Calculations at the r2SCAN level in VASP 6.6.1 are used here to find at which pressure the lattice parameter c of Hf3Nb3C4 (P3m1) equals 15.624 Å, within 0.009 Å. For now, the runs are limited to the settings 0, 2.5, 5 and 7.5 GPa.

At 0 GPa, the first result is 15.752 Å.

At present the value is too high. Physics tells us that pressure usually shortens the lattice parameters, so 5 GPa comes next. Its result is 15.624 Å.

The search is complete after two runs, since the value meets the tolerance.